We look for the biaxial strain in the (001) plane that brings the minimum direct gap of TaAlPb2O6 (P4/mmm) to 1.48 eV, allowing a tolerance of 0.01 eV. The calculations use PBE in VASP 6.6.1. Since calculations could be done at -1, -0.5, 0, +0.5 and +1 % only, the question must be answered among these values.

We begin at 0 % and obtain 1.56 eV. The value is above the target. With only one point we cannot tell the direction, so we try −1 % as well, which gives 1.65 eV. From a straight line through the two latest points, the target should lie at roughly +0.89 %. A run at +1 %, the nearest setting to this, yields 1.48 eV. That is close enough to 1.48 eV, and the search stops after three runs.